### Searching crystals that contain sulfur for one with the wanted formation energy

To find a crystal with a formation energy of -0.278 eV/atom (within 0.020 eV/atom) among 11 crystals that contain sulfur, I ran rev-vdW-DF2 calculations in Quantum ESPRESSO, one candidate after another. Earlier calculations already give us the volume per atom for every candidate, listed here:

| candidate | structure | volume per atom (Å³) |
|---|---|---|
| GeBi3SbS7 | P3m1 | 24.8 |
| Mo4Te2Se3S3 | P3m1 | 20.7 |
| AsS | wurtzite | 24.4 |
| Ge8Te3SeS4 | Cm | 24.2 |
| Pt2SeS3 | P3m1 | 19.9 |
| Ga4Se3S | P3m1 | 24.2 |
| Ge3PbTeSe2S | Pm | 25.4 |
| WMoS4 | P-6m2 | 18.0 |
| GeSnSeS | Pm | 24.2 |
| Ge2Sb2S5 | P-3m1 | 22.4 |
| NbSn2Se3S3 | P3m1 | 23.3 |

Within crystals that contain sulfur, earlier results point to a higher formation energy for those with a larger volume per atom in most cases, so I used that as a guide. The search began with Pt2SeS3, giving -0.435 eV/atom. That is too low, so the next candidate had a larger volume per atom: Mo4Te2Se3S3, at 20.7 Å³. It gave -0.651 eV/atom. So Mo4Te2Se3S3 broke the rule of thumb by moving away from the target, and the volume per atom isn't all that matters. The search carries on from here. With the result too low, I turned to NbSn2Se3S3, which has a larger volume per atom (23.3 Å³), and obtained -0.581 eV/atom. Too low, so I moved to a crystal with a larger volume per atom, namely Ge3PbTeSe2S (25.4 Å³), which gave -0.285 eV/atom. This crystal fits the target, so no further candidates needed checking.